The biaxial strain in the (0001) plane at which WMoTe2S2 (P-6m2) attains a prescribed density

For WMoTe2S2 (P-6m2), the biaxial strain in the (0001) plane is sought at which the density equals 7.838 g/cm³ within a tolerance of 0.020 g/cm³. The calculations use r2SCAN+rVV10 in the unnamed code. At settings other than -1.6, -0.8, 0, +0.8 and +1.6 %, no runs could be done.

Starting at 0 %, one obtains 7.702 g/cm³. It is known that stretching a crystal usually lowers its density. With the current value too low, the search therefore moves to -0.8 %, where the result is 7.797 g/cm³.

The last step went in the right direction but not far enough. The next run is at -1.6 %, further along, and gives 7.895 g/cm³. The target of 7.838 g/cm³ falls between the results for -1.6 % and -0.8 %, two adjacent settings, and outside the tolerance of both. The result for -0.8 %, 7.797 g/cm³, is the closer. Connecting the two results by a straight line gives about -1.13 % as the point where the target is reached.

Each of the runs discussed above appears in the table below, in order of execution.

| strain (%) | density (g/cm³) |
|---|---|
| 0 | 7.702 |
| -0.8 | 7.797 |
| -1.6 | 7.895 |